**Mean nearest-neighbour distance of YB2 (P6/mmm) as a function of share of Y replaced by Zr**

The aim is the share of Y replaced by Zr at which YB2 (P6/mmm) has a mean nearest-neighbour distance of 2.0665 Å, within 0.0040 Å. Runs with PET-OMAD-S in UPET 0.3.1 are used to find it. Runs are available only at 0, 25, 50, 75 and 100 %.

The first run, at 50 %, gives 2.0783 Å. With the result too high and only one run so far, a second is made at 0 %: 2.1559 Å. The value moved away from the target. A run at 75 %, in the opposite direction, gives 2.0578 Å. The target of 2.0665 Å falls between the results of the neighbouring settings 50 % and 75 %. No setting lies between them, and neither result is within the tolerance. 75 % gives the closest value, 2.0578 Å. Linear interpolation estimates the crossing at about 64 %.

The following table gives every run described above, in order of execution.

```json
[
  {"share replaced (%)": 50, "mean nearest-neighbour distance (Å)": 2.0783},
  {"share replaced (%)": 0, "mean nearest-neighbour distance (Å)": 2.1559},
  {"share replaced (%)": 75, "mean nearest-neighbour distance (Å)": 2.0578}
]
```